## Finding a crystal with the right density of states near the Fermi level among crystals of the CsCl type that contain tin

We have 8 crystals of the CsCl type that contain tin and want the one whose density of states near the Fermi level is 0.292 states/eV per atom, within 0.008 states/eV per atom. Each candidate gets its own r2SCAN calculation in the unnamed code, one after another. Here is the volume per atom for each candidate, taken from earlier calculations:

```
candidate,volume per atom (Å³)
SnSe,24.7
ThSn,29.2
NiSn,15.8
InSn,27.0
SiSn,21.0
AuSn,21.8
SnPb,29.3
CoSn,15.4
```

So, going by earlier results for crystals of the CsCl type that contain tin, a larger volume per atom mostly means a higher density of states near the Fermi level, and that is how the candidate is chosen. The first candidate is SiSn, with a density of states near the Fermi level of 0.497 states/eV per atom. The value lies above the target. A crystal with a smaller volume per atom should help, so NiSn (15.8 Å³) is next, giving 0.518 states/eV per atom. That went the wrong way: NiSn takes us further from the target, which shows the volume per atom alone doesn't decide it. We keep going. We're above the target, so we pick CoSn, whose volume per atom of 15.4 Å³ is smaller. That gives 0.292 states/eV per atom. That matches the target of 0.292 states/eV per atom, so this is the crystal the search was after.